The question is at which biaxial strain in the (001) plane the density of CoNi3Si8 (Cmmm) reaches 4.768 g/cm³, within 0.009 g/cm³. I answered it with PBE calculations in VASP. The choice is limited to 0, +1, +2 and +3 %, so any answer has to be one of those.

The run at 0 % is the starting point, and it yields 4.829 g/cm³. At this point the result is too high. The physics helps here: stretching a crystal usually lowers its density. So +1 % is the sensible next step, and it returns 4.767 g/cm³. That is within the tolerance, so the search stops here.